Finding a given elastic constant C13 among crystals that contain boron

Candidates: 13 crystals that contain boron. Target elastic constant C13 72.4 GPa ± 2.0 GPa. One calculation per candidate, PET-OMat-S, UPET 0.3.1. Candidates with their volume per atom, as calculated before:

```
candidate      structure  volume per atom (Å³)
Zr6Sn2B            P-62m                 20.92
GaIn2B2P5            R3m                 18.94
Ga2B2PN3            P3m1                 10.40
InBN2               P3m1                 10.76
In4B4AsP3N4         P3m1                 14.40
Al2InBAs4           P3m1                 22.55
GaB3As2N2            R3m                 11.49
AlBPN               P3m1                 11.65
CaCrB2O6             R-3                 10.53
Sc3Al3In5BN12       P31m                 13.23
In2B2SbAsN2          R3m                 16.47
AlGa2B3N6           P3m1                  8.63
LiSnBO4              I-4                 11.52
```

The choice of candidates relies on earlier results for crystals that contain boron, in which a larger volume per atom has mostly come with a lower elastic constant C13.

Began with GaIn2B2P5, which gives 55.6 GPa. Below target, so smaller volume per atom next: In2B2SbAsN2, volume per atom 16.47 Å³, gives 41.5 GPa. In2B2SbAsN2 moved the result away from the target, against the rule of thumb. Volume per atom does not decide alone. Search continues. To bring the result up, Ga2B2PN3 is calculated next, with a smaller volume per atom of 10.40 Å³. It gives 73.5 GPa. This crystal fits. No further candidates checked.